**Looking through crystals of two elements for a given maximum zone-centre phonon frequency without LO shift**

Which of 12 crystals of two elements has a maximum zone-centre phonon frequency without LO shift of 268.32 cm⁻¹, within 10.00 cm⁻¹? To find out, the maximum zone-centre phonon frequency without LO shift is calculated with HSE06 in the unnamed code for one candidate at a time.

The table below lists the volume per atom of each candidate, as known from earlier calculations.

| candidate | structure | volume per atom (Å³) |
|---|---|---|
| VS | NiAs type | 12.870 |
| Al3Rh2 | P-3m1 | 15.158 |
| MnO | wurtzite | 13.668 |
| PtRu | CsCl type | 14.520 |
| Zr3In | I4/mmm | 22.516 |
| BaSi2 | CdI2 type | 25.407 |
| Al5Ni | C2/m | 14.719 |
| MnN | zinc blende | 9.394 |
| Ba3Ni | Cmmm | 50.746 |
| PdSi2 | fluorite | 15.850 |
| Zn2Ge | antifluorite | 18.204 |
| Cu2Ru | CdI2 type | 12.538 |

Among crystals of two elements, a larger volume per atom mostly goes with a lower maximum zone-centre phonon frequency without LO shift, as earlier results show. This tells us which candidates to try first. The search opens with Zn2Ge, which gives 156.91 cm⁻¹. To raise the value, the next candidate is MnN, with a smaller volume per atom, namely 9.394 Å³. Its result is 512.19 cm⁻¹. Drawing a straight line through the last two results, we expect the target near a volume per atom of 15.441 Å³. The closest remaining candidate is Al3Rh2 (15.158 Å³), which yields 348.21 cm⁻¹. A linear estimate based on the last two points places the target at a volume per atom of roughly 17.966 Å³. We therefore calculate PdSi2, whose volume per atom of 15.850 Å³ is closest, and obtain 274.56 cm⁻¹. This crystal therefore meets the target of 268.32 cm⁻¹ within the tolerance, and the search ends after four runs.